The question addressed here is what biaxial strain in the (10-10) plane gives MnFe3Co2 (P-3m1) a density of 8.52 g/cm³, to within 0.02 g/cm³. Each step is a calculation with PBEsol, carried out in VASP. The available settings are limited to -1, 0, +1 and +2 %.

Run 1 is at 0 % and gives 8.62 g/cm³. It is known that stretching a crystal usually lowers its density. As the value at this point was too high, +2 % was chosen next and returned 8.42 g/cm³. On a straight-line estimate the target falls at about +1.0 %, so the next run is at the nearest setting, +1 %. It gives 8.52 g/cm³. This meets the target within the tolerance, and the search finished after three runs.